The task is to find the biaxial strain in the (001) plane at which the density of GaIn10Sn (C2) reaches 6.91 g/cm³, within 0.01 g/cm³. PBE calculations in VASP provide the answer. The available runs cover -1.2, 0, +1.2 and +2.4 % and no settings in between.

Starting at 0 %, the result is 6.84 g/cm³.

The current result is too low, and stretching a crystal usually lowers its density. The search therefore tries -1.2 % next and obtains 6.91 g/cm³. That meets the target of 6.91 g/cm³ within the tolerance, and the search stops.